Using PBEsol in the unnamed code, I calculated the bulk modulus for one candidate at a time, to find which of 10 crystals of the NiAs type reaches 213.6 GPa within 4.0 GPa.

For each candidate, the mean nearest-neighbour distance has been calculated previously and is given in the following table.

| candidate | mean nearest-neighbour distance (Å) |
|---|---|
| NiTe | 2.6101 |
| AlP | 2.5139 |
| CrP | 2.2994 |
| PtPb | 2.7844 |
| AuSn | 2.8157 |
| NiSe | 2.4631 |
| AlRh | 2.5602 |
| NiS | 2.3397 |
| AlI | 3.2120 |
| NbAs | 2.6192 |

For crystals of the NiAs type, earlier results indicate that the bulk modulus is mostly lower where the mean nearest-neighbour distance is larger. The choice of candidates followed this.

The first calculation, for AlRh, gave 189.7 GPa. Since this falls short of the target, I turned to a crystal with a smaller mean nearest-neighbour distance, namely NiSe (2.4631 Å), and obtained 138.4 GPa. The value for NiSe departed from the target rather than approaching it. The mean nearest-neighbour distance therefore cannot be all that matters, but the search continued. As the value was too low, I moved to CrP, whose mean nearest-neighbour distance of 2.2994 Å is smaller. It gave 216.0 GPa. That result identifies the crystal I was looking for, and no further candidates were examined.